### The share of As replaced by C at which GaAs (wurtzite) reaches a set lattice parameter a

This section looks for the share of As replaced by C that gives GaAs (wurtzite) a lattice parameter a of 3.897 Å, within 0.010 Å. All runs use PET-OMat-S+D3(BJ) in UPET. Calculations are available only at 0, 5.56, 12.5 and 25 %.

Run 1 is at 5.56 % and gives 3.958 Å. The target is lower than this. To learn which way to go, a second run is made at 0 %. It yields 4.007 Å. A linear estimate gives about 12.5 %. The run is made at 12.5 %, as close as the settings allow. The result is 3.900 Å. The result matches the target of 3.897 Å within the tolerance. No further run is needed.